# Effect of biaxial strain in the (001) plane on the mean nearest-neighbour distance of Cu6SbAsSe8 (Amm2)

Calculations with r2SCAN, performed in VASP 6.6.1, are used to determine the biaxial strain in the (001) plane at which Cu6SbAsSe8 (Amm2) attains a mean nearest-neighbour distance of 2.4155 Å, within 0.0006 Å. The admissible settings for a run are limited to -0.75, 0, +0.75 and +1.5 %.

At 0 %, the first run yields 2.4079 Å. At this stage the result was too low. It is known that stretching a crystal usually moves its atoms apart. Accordingly, the search moved to +0.75 %, where the calculated value was 2.4120 Å. Drawing a straight line through the two latest results gives about +1.39 % for the target. The run is made at +1.5 %, the nearest available setting, and yields 2.4158 Å. The run at +1.5 % gives 2.4158 Å, which meets the target. In total, three runs were made.

The following table gives all runs in order of execution.

```
strain (%)  mean nearest-neighbour distance (Å)
0                                        2.4079
0.75                                     2.4120
1.5                                      2.4158
```